I looked for the pressure that gives VB2 (P6/mmm) a Drude plasma energy of 6.475 eV, allowing 0.010 eV either way. The calculations use LDA in VASP 6.6.1. The available runs cover 0, 5, 10 and 15 GPa and nothing in between.

Starting at 10 GPa, I obtain 6.396 eV. The result lies below the target. I do not yet know which way to go, so I try 15 GPa, which gives 6.478 eV. That is within the tolerance, so I ended the search here after two runs. By interpolation between runs, the value would be exactly 6.475 eV at about 14.82 GPa.